### Minimum direct gap of Al5In2As6P (Cm) as a function of shear strain between [100] and [010]

We want the shear strain between [100] and [010] at which Al5In2As6P (Cm) has a minimum direct gap of 1.19 eV, to within 0.01 eV. The runs below use PBE in CP2K 2026.2. Keep in mind that the geometries come from an earlier relaxation with r2SCAN. Only the settings 0, +1.8, +3.6 and +5.4 % can be used here, so any value in between has to be judged from these runs.

The first run, at +1.8 %, gives 1.22 eV. Since the value is too high and one run says nothing about direction, we add a run at +3.6 %, which yields 1.19 eV. This is acceptably close to the target of 1.19 eV, so the search is complete.